## Finding a target minimum direct gap among crystals that contain phosphorus

The target is a minimum direct gap of 2.2 eV, with a tolerance of 0.1 eV, among 12 crystals that contain phosphorus. Each candidate is calculated separately with HSE06@PBE in GPAW. All geometries come from an earlier relaxation with PBEsol.

Here is the mean atomic mass for all candidates, which was known beforehand.

\begin{tabular}{lrr}
\hline
candidate & structure & mean atomic mass (u) \\
\hline
GaIn5As2P4 & P1 & 76.5 \\
Al3Ga3P2N4 & Cm & 34.0 \\
Al6SbAsP4 & Cm & 40.2 \\
GaInAsP & I2\_12\_12\_1 & 72.6 \\
LiZnP & half-Heusler & 34.4 \\
Ga2AsP & Cmm2 & 61.3 \\
ZrP2S6 & Fdd2 & 38.4 \\
BaMgAg2P2O8 & P-3m1 & 40.5 \\
Al2GaSbP2 & Imm2 & 51.2 \\
Al2InP3 & I-4m2 & 43.6 \\
Ga3AsP2 & Imm2 & 57.7 \\
Ca2PCl & P3m1 & 36.6 \\
\hline
\end{tabular}

In earlier results for crystals that contain phosphorus, the mean atomic mass and the minimum direct gap mostly move in opposite directions. A higher mean atomic mass therefore points to a smaller minimum direct gap, and that guides the choice.

First up is GaInAsP. Its minimum direct gap comes out at 1.1 eV. Too low. The next candidate is Ga3AsP2, whose mean atomic mass is lower at 57.7 u, and it gives 2.2 eV. The value is acceptably close to 2.2 eV, which makes this crystal the answer.